Using r2SCAN in the unnamed plane-wave code, I search for the strain along [0001] under uniaxial stress at which the density of Co3Si (P6_3/mmc) equals 8.40 g/cm³, within 0.01 g/cm³. The settings at which I am able to carry out runs are 0, +1, +2 and +3 %.

I begin at +2 %, which gives 8.31 g/cm³. My result is too low at this point. Since stretching a crystal usually lowers its density, the next setting should be +1 %. It gives 8.35 g/cm³. From the last two runs, a straight line suggests about −0.3 %. I take 0 %, the nearest available setting, which gives 8.40 g/cm³. This is within the tolerance, so the search ends here.